Here we have 11 crystals of space group R3m, and we want the one whose maximum zone-centre phonon frequency without LO shift is 1137.88 cm⁻¹, give or take 20.00 cm⁻¹. The maximum zone-centre phonon frequency without LO shift of each candidate gets calculated with PET-OMat-S in UPET, one after the other. Each candidate comes with a known mean atomic mass:

```
candidate    mean atomic mass (u)
ZnPb3Se3S                     119
Al2InB2N5                      26
Pt4Si3Ge                      117
Al2GaTlBAs5                    71
Zn2TeSe                        84
Mn2NiAuSb2                    102
Ga4SbAs2P3                     64
In3Pd3Sn2                     113
Zr3HfC3N                       63
W3Mo4                         134
TaWSiC                        101
```

Here is what guides the choice: among crystals of space group R3m, a higher mean atomic mass mostly goes with a lower maximum zone-centre phonon frequency without LO shift, going by earlier results.

First up is Al2GaTlBAs5, at 594.70 cm⁻¹. Below the target. Next is Al2InB2N5, whose mean atomic mass is lower at 26 u, giving 1146.34 cm⁻¹. So this is the crystal we were looking for.